At which biaxial strain in the (001) plane does the volume per atom of GeSn3Se4 (Pm) come to 26.51 Å³, within 0.04 Å³? We answer this with r2SCAN+rVV10 calculations in VASP. The search is limited to the settings -1, -0.5, 0, +0.5 and +1 %.

We start at 0 %. The result is 26.33 Å³.

The value so far is too low. We know that stretching a crystal usually gives it more volume. The next setting is therefore +0.5 %. It gives 26.51 Å³.

That lies within the tolerance. The search took two runs.